### A target formation energy among crystals that contain hafnium

The aim is to find, among 14 crystals that contain hafnium, one with a formation energy of -2.824 eV/atom, to within 0.100 eV/atom. The formation energy is calculated with PBE in VASP 6.6.1, one candidate at a time.

Each candidate's mean atomic mass is known in advance:

```
candidate       structure  mean atomic mass (u)
Hf2CoNi3Si4          C222                 70.43
HfTaSi               Amm2                129.17
Hf6Co16Si7          Fm-3m                 76.22
ZrHf3O8              Immm                 62.89
HfSiO4               Cmmm                 45.10
HfTi3N4              C2/m                 47.26
HfGaRh              P-62m                117.04
Ba4HfO6              R-3c                 74.89
Sr2HfPbO6            C2/m                 65.69
Hf2SnN4              Imma                 75.96
Zr2HfTiSe8          I-42m                 86.71
HfVSi        half-Heusler                 85.84
ZrHf2Fe6Ni3          R-3m                 79.95
HfWO5                Pmm2                 63.19
```

Earlier results for crystals that contain hafnium show that those with a higher mean atomic mass mostly have a higher formation energy, which guides the choice.

A first calculation, for Hf2CoNi3Si4, gives -0.751 eV/atom.

Above target. Next is HfSiO4, whose mean atomic mass is lower, at 45.10 u. It returns -2.916 eV/atom.

That matches the target of -2.824 eV/atom within the tolerance, so this is the crystal looked for, found after two runs.